## Biaxial strain in the (111) plane needed for a chosen maximum zone-centre phonon frequency without LO shift in CaS (rock salt)

This search uses PBE in Quantum ESPRESSO to find out at which biaxial strain in the (111) plane the maximum zone-centre phonon frequency without LO shift of CaS (rock salt) comes to 208 cm⁻¹, within 1 cm⁻¹. Runs can be done only at -1.2, 0, +1.2 and +2.4 %, and at no other settings.

The search opens with a run at 0 %. The result is 215 cm⁻¹. That is above the target, and a single run does not show which way to move, so a second run is made at −1.2 %. It gives 224 cm⁻¹. A linear estimate from the last two runs points to about +0.9 %. The closest setting we can use is +1.2 %, and it gives 208 cm⁻¹. This result is within tolerance, and the search is done.